The aim is to find the pressure at which the lattice parameter a of P (R-3m) reaches 7.42 Å, within 0.06 Å. This is determined with HSE06+D3 calculations in VASP 6.6.1. Runs are available at 0, 2, 4 and 6 GPa and at no intermediate or further settings.

A first run at 0 GPa results in 8.42 Å. It is known that pressure usually shortens the lattice parameters. With the current value too high, this points to 4 GPa as the next setting. The run gave 7.46 Å. Since this is close enough to 7.42 Å, the search is complete.